The question addressed by these PBEsol calculations in SIESTA is at which biaxial strain in the (10-10) plane the in-plane stress of MgCdSe2 (R3m) equals 0.331 GPa, within a tolerance of 0.070 GPa. Runs can be performed at -1, -0.5, +0.5 and +1 %, and at no settings in between.

The search begins at +1 %, with a result of 0.676 GPa. At this point the result is too high. It is known that more stretching needs more tensile stress. This points the search toward +0.5 %, where the value is 0.332 GPa. The value is close enough to the target, and the search ends after two runs.